**Picking one of the crystals that contain titanium by its formation energy**

I looked for a crystal among 11 crystals that contain titanium whose formation energy is -2.9150 eV/atom to within 0.1000 eV/atom, computing one at a time with r2SCAN in the unnamed code.

Here are the candidates with their mean nearest-neighbour distance, taken from earlier calculations:

```
candidate   structure  mean nearest-neighbour distance (Å)
Zr3TiN2          Amm2                                2.184
ZrHfTi2Si4         Pm                                2.532
TiNbAl2         I-4m2                                2.737
HfTiAl4         F-43m                                2.744
BaSrZrTiO6        I-4                                2.143
Ba2SrTi3O9       Pmm2                                2.076
LiTi2BiO6          R3                                1.931
SrCaTi2O6        Cmmm                                2.066
TiNbSi4          F222                                2.537
TiSi3O8          C2/m                                1.784
Ti7Ir            Pm-3                                2.578
```

Earlier results for crystals that contain titanium show that a larger mean nearest-neighbour distance mostly goes with a higher formation energy, which guides the choice here.

First up: LiTi2BiO6, giving -2.6444 eV/atom. Too high. A smaller mean nearest-neighbour distance should help, so TiSi3O8 (1.784 Å) comes next and yields -2.9256 eV/atom. It matches -2.9150 eV/atom, which ends the search after two runs.